Which of these 16 films that contain scandium has a minimum direct gap of 2.88 eV, to within 0.10 eV? We find out by calculating candidates one after another with r2SCAN in the unnamed code.

The mean nearest-neighbour distance for each candidate is already known from earlier calculations:

```
candidate        crystal structure                   film  mean nearest-neighbour distance (Å)
YScInN3(010)                     –  7 Å, Y at the surface                               2.2830
MgSc2GeO6(010)              P2_1/c                  8.0 Å                               1.9104
ScGaN2(10-10)                 R-3m                  3.6 Å                               1.9622
Sc3GaN4(100)                I4/mmm                  9.0 Å                               2.1445
Sc3Al2N5(100)                 C2/m                  3.5 Å                               1.9824
ScVO4(101)                  I4_1/a                 13.2 Å                               1.7805
Sc6TeO12(10-11)                R-3                 11.8 Å                               1.9578
ScAlIn2N4(010)                  Cm                  3.4 Å                               1.8985
Sc4AlGaN6(010)                C2/m                 13.8 Å                               2.1020
ScInSe2(11-20)                 R3m                  7.6 Å                               2.6374
Y2ScInN4(100)                I-4m2                  7.2 Å                               2.2928
Y2Sc2Si3(11-20)              P-6m2                  4.7 Å                               2.6972
ScAlN2(010)                 Pna2_1                 13.7 Å                               1.9081
Sc3GaIn2N6(100)               C2/m                  9.7 Å                               2.0884
Sc2TeS2(010)                  Immm                 10.1 Å                               2.5709
Y2ScAlO6(11-20)              P-6m2                  5.3 Å                               1.9621
```

Within films that contain scandium, the minimum direct gap is mostly smaller when the mean nearest-neighbour distance is larger, based on earlier results. We lean on that here.

Our first run is on ScAlIn2N4(010), which gives 2.10 eV. Too low. Next is ScVO4(101), whose mean nearest-neighbour distance is smaller at 1.7805 Å, and it gives 2.93 eV. So this is the one, and the search ends here.